Here we search among crystals. There are 9 films with (0001) faces to choose from. We want a maximum atomic spin moment of 1.754 μB (within 0.070 μB). Each calculation uses FLEUR MaX-R8.1 with PBE and covers one candidate. Before these calculations, each structure was relaxed with PBEsol.

Earlier calculations give the density of states near the Fermi level of each candidate. They are listed below.

```json
[
  {"candidate": "Zr3Ti2(0001)", "crystal structure": "–", "film": "13 Å, Ti at the surface", "DOS within 0.2 eV of the Fermi level (states/eV per atom)": 1.3},
  {"candidate": "Fe3Ni2(0001)", "crystal structure": "R-3m", "film": "8.1 Å", "DOS within 0.2 eV of the Fermi level (states/eV per atom)": 1.2},
  {"candidate": "NiPt2(0001)", "crystal structure": "–", "film": "13 Å, Pt at the surface", "DOS within 0.2 eV of the Fermi level (states/eV per atom)": 1.4},
  {"candidate": "Co2Cu5(0001)", "crystal structure": "–", "film": "14 Å, Co at the surface", "DOS within 0.2 eV of the Fermi level (states/eV per atom)": 0.7},
  {"candidate": "Co3Cu2(0001)", "crystal structure": "–", "film": "10 Å, Cu at the surface", "DOS within 0.2 eV of the Fermi level (states/eV per atom)": 0.8},
  {"candidate": "FeCo2(0001)", "crystal structure": "P-3m1", "film": "12.1 Å", "DOS within 0.2 eV of the Fermi level (states/eV per atom)": 1.3},
  {"candidate": "GaCo3(0001)", "crystal structure": "P6_3/mmc", "film": "8.1 Å", "DOS within 0.2 eV of the Fermi level (states/eV per atom)": 1.2},
  {"candidate": "Co(0001)", "crystal structure": "hcp", "film": "17.8 Å", "DOS within 0.2 eV of the Fermi level (states/eV per atom)": 0.8},
  {"candidate": "Ni(0001)", "crystal structure": "hcp", "film": "6.0 Å", "DOS within 0.2 eV of the Fermi level (states/eV per atom)": 2.0}
]
```

Here a rule from films with (0001) faces helps. As the density of states near the Fermi level goes up, the maximum atomic spin moment mostly goes down in these crystals. We choose accordingly.

We start with NiPt2(0001). The result is 0.950 μB. Since the value is too low, a crystal with a lower density of states near the Fermi level is chosen next. This is Co3Cu2(0001), with 0.8 states/eV per atom, and it gives 1.670 μB. Fit a straight line to the last two points. The target falls at a density of states near the Fermi level of roughly 0.7 states/eV per atom. We pick Co2Cu5(0001) (0.7 states/eV per atom), the nearest one left. We get 1.770 μB. This crystal meets the target, 1.754 μB, and we stop after three runs.